# Finding the biaxial strain in the (001) plane that gives SnSiO4 (Pc) a chosen band gap

We seek the biaxial strain in the (001) plane at which SnSiO4 (Pc) has a band gap of 2.45 eV, within 0.01 eV. The calculations use PBEsol in SIESTA 5.4.2. We can run the calculation at -2, -1, 0, +1 and +2 %, and at no other setting.

At +2 %, the first run yields 2.35 eV. An extreme setting was tried first. The value there is too low. Only one direction is left open. Setting +1 % is run next. It yields 2.40 eV.

A linear estimate puts the target at about 0.0 %. The closest setting we can use is 0 %. This yields 2.45 eV. This is within the tolerance. The search ends.